**Hf2TiS6 (P-3m1): finding the biaxial strain in the (0001) plane that gives a chosen mean nearest-neighbour distance**

For Hf2TiS6 (P-3m1), the mean nearest-neighbour distance depends on the biaxial strain in the (0001) plane. Runs with PBE+D3(BJ) in VASP 6.6.1 are used to find where it equals 2.5030 Å, within 0.0009 Å. Calculations can be run only at the settings -0.8, 0, +0.8 and +1.6 %.

The search starts at 0 %, where the value is 2.4972 Å. The current value is too low. Since stretching a crystal usually moves its atoms apart, the setting should move accordingly. The next run uses +0.8 %. Its value is 2.5033 Å. This lies within the tolerance. The search ends here.